Finding the biaxial strain in the (001) plane that gives HfNiGe (half-Heusler) a wanted mean nearest-neighbour distance

We want the mean nearest-neighbour distance of HfNiGe (half-Heusler) to come to 2.5076 Å, within 0.0020 Å, by changing the biaxial strain in the (001) plane. Calculations with WC in GPAW 26.7.0 show when it does. Keep in mind that runs can be done at -3.6, -2.4, -1.2 and 0 % and nowhere in between.

Start with 0 %: the result is 2.5130 Å. Because stretching a crystal usually moves its atoms apart, a value that is too high points to -1.2 %. That run gives 2.5009 Å. The target 2.5076 Å falls between the results of the neighbouring settings -1.2 % and 0 %. Both are outside the tolerance, so no setting succeeds. The nearest is 0 % with 2.5130 Å, and a line through both results crosses the target at roughly -0.5 %.